A series of PBEsol calculations with Quantum ESPRESSO was used to identify the biaxial strain in the (001) plane at which the volume per atom of BaSe (rock salt) comes to 36.19 Å³, within 0.07 Å³. Calculations are available only at the following settings: -0.75, 0, +0.75 and +1.5 %.

At 0 %, the calculation gives 35.26 Å³.

Because stretching a crystal usually gives it more volume, a value that is too low indicates on which side the target lies. The next run was therefore made at +0.75 % and yielded 35.71 Å³.

A linear estimate from the last two results places the target near +1.55 %. At the closest available setting, +1.5 %, we obtain 36.16 Å³.

This lies within the tolerance of the target value, and the search therefore stops here.